For BaTi2SnS6 (P4/mmm), the volume per atom should come to 21.86 Å³, within 0.03 Å³, and the task is to find the pressure that does this. Calculations are made with PBE in VASP 6.6.1. The setup allows runs at 0, 0.5, 1 and 2 GPa, with no settings in between or beyond these.

Starting at 0 GPa, the calculation gives 21.99 Å³. So far the result is too high. It is known that pressure lowers the volume per atom. That points to 1 GPa as the next setting, and it gives 21.71 Å³. A linear estimate from the last two points puts the target near 0.46 GPa. I run at 0.5 GPa, the closest setting, and get 21.85 Å³. That is close enough to the target of 21.86 Å³, and the search stops after three runs.